Tuning the density of PtBi2 (P31m) by biaxial strain in the (0001) plane

At which biaxial strain in the (0001) plane does the density of PtBi2 (P31m) equal 12.8 g/cm³, within 0.1 g/cm³? PET-OMat-S calculations in UPET are used to answer this. Runs are available at -4.5, -3, -1.5 and 0 % and at no intermediate or further settings.

At -3 %, the first calculation gives 12.6 g/cm³. The result so far is too low. Since stretching a crystal usually lowers its density, the next run used -4.5 %, which gave 12.8 g/cm³. This is within the tolerance, so the search ends after two runs.